At which biaxial strain in the (0001) plane does the mean nearest-neighbour distance of HfRe2 (P6_3/mmc) reach 2.7234 Å, within 0.0006 Å? Calculations with PBEsol in the unnamed plane-wave code answer this. The data set covers -0.75, 0, +0.75 and +1.5 % and no other settings.

At 0 %, the first run gives 2.7212 Å. The current value is too low. The next setting is +1.5 %, because stretching a crystal usually moves its atoms apart. The result is 2.7252 Å.

Drawing a straight line through the last two results puts the target near +0.82 %. The closest setting we can use is +0.75 %. The result is 2.7231 Å. The target is met within the tolerance. The search ends after three runs.

Each run described above appears in the table below, in order.

| strain (%) | mean nearest-neighbour distance (Å) |
|---|---|
| 0 | 2.7212 |
| 1.5 | 2.7252 |
| 0.75 | 2.7231 |